At what biaxial strain in the (001) plane does the volume per atom of SiGe5N8 (I-4) come to 11.170 Å³, within 0.007 Å³? To find out, calculations were run with PBEsol in GPAW. Calculations are available only at the settings -0.5, 0, +0.5 and +1 %.

The initial run is made at 0 % and gives 11.127 Å³. At this stage the value was too low. It is known that stretching a crystal usually gives it more volume. The search therefore turned to +1 %, and the result was 11.222 Å³. A straight line through the last two runs reaches the target at about +0.45 %. The nearest available setting is +0.5 %, which gives 11.175 Å³. That result is within the tolerance, and the search is complete after three runs.